This problem asks for the biaxial strain in the (001) plane that brings the maximum zone-centre phonon frequency without LO shift of WO3 (ReO3 type) to 591.8 cm⁻¹, within 0.6 cm⁻¹. Each run is a PBEsol calculation in CP2K. Runs are possible at 0, +1, +2 and +3 %, and at no intermediate or other setting.

The first run, at +2 %, gives 584.7 cm⁻¹. The value is too low, and with only one run the direction is undetermined. The second run, at 0 %, gives 592.1 cm⁻¹. The target is thus met within the tolerance, and the search concludes after two runs.